Calculations with r2SCAN in VASP were made, one candidate at a time, to find which of 8 crystals of space group P-6m2 had a density of 9.08 g/cm³ within 0.20 g/cm³.

Known values of the mean atomic mass for the candidates were as follows:

<table>
<tr><th>candidate</th><th>mean atomic mass (u)</th></tr>
<tr><td>SiPb3</td><td>162.4</td></tr>
<tr><td>Co8SiGe3</td><td>59.8</td></tr>
<tr><td>Mg6AuPt</td><td>67.2</td></tr>
<tr><td>VPt4Ge</td><td>150.6</td></tr>
<tr><td>TiCo6Si2Ge4</td><td>57.6</td></tr>
<tr><td>AlWN2</td><td>59.7</td></tr>
<tr><td>CdAgHCO3</td><td>40.2</td></tr>
<tr><td>InCu4Bi</td><td>96.3</td></tr>
</table>

Earlier results for crystals of space group P-6m2 showed that those with a higher mean atomic mass mostly had a higher density. This guided the choice of candidates.

The first candidate was TiCo6Si2Ge4, with a density of 7.83 g/cm³.

Since the value fell short of the target, Co8SiGe3, with its higher mean atomic mass of 59.8 u, was taken next, giving 9.05 g/cm³.

Its result matched 9.08 g/cm³ within the tolerance, which made it the crystal looked for.